# The volume per atom of Ti2PdPtSi2 (Pmn2_1) as a function of strain along [001] under uniaxial stress

At what strain along [001] under uniaxial stress would the volume per atom of Ti2PdPtSi2 (Pmn2_1) reach 14.67 Å³, within 0.01 Å³? Calculations with r2SCAN in VASP 6.6.1 were used to find out. Only a fixed set of settings was available for the simulations: -2.4, -1.2, 0, +1.2 and +2.4 %.

The search began at +1.2 %, which gave 14.82 Å³.

The value so far was too high. Since stretching a crystal usually gives it more volume, the next run used -1.2 %, which gave 14.67 Å³.

This result fell within the tolerance, so no further runs were needed. In all, the search took two runs.